A crystal with the wanted ionisation energy among films with (001) faces

Goal: find which of 11 films with (001) faces has an ionisation energy of 7.168 eV, within 0.070 eV. We calculate the ionisation energy one candidate at a time with PBE0@PBE in GPAW 26.7.0. The structures come from an earlier relaxation with PBEsol, a different method from the one used here.

Below, the table gives each candidate with its band gap from earlier calculations.

| candidate | crystal structure | film | band gap (eV) |
|---|---|---|---|
| Zr3Se2O4(001) | – | 8 Å, Se at the surface | 2.568 |
| ZnO(001) | rock salt | 12.8 Å | 3.305 |
| CsReN2F2(001) | C2/c | 12.2 Å | 3.190 |
| ZrGeO4(001) | – | 10 Å, O at the surface | 6.622 |
| MgWO4(001) | P2/c | 7.4 Å | 5.342 |
| LaNbO4(001) | I4_1/a | 8.6 Å | 6.696 |
| WPbO4(001) | I4_1/a | 14.9 Å | 5.054 |
| AgCl(001) | rock salt | 5.4 Å | 3.590 |
| RbCl(001) | rock salt | 16.3 Å | 6.828 |
| Al4GeO8(001) | C2/m | 15.1 Å | 4.634 |
| TaAlO4(001) | C2/m | 6.2 Å | 6.971 |

Earlier results for films with (001) faces show that those with a larger band gap mostly have a higher ionisation energy. This guides the choice of candidates. Starting candidate MgWO4(001). Result: 8.511 eV. Above target, so a smaller band gap is next: CsReN2F2(001) (3.190 eV) gives 6.083 eV. We fit a straight line to the last two results and find a band gap of about 4.152 eV. Among the rest, Al4GeO8(001) (4.634 eV) is nearest. It gives 8.355 eV. The linear estimate from the last two results points to a band gap near 3.880 eV. The closest remaining candidate is AgCl(001), at 3.590 eV. Result: 7.212 eV. This crystal is the one the search looks for, so it stops here.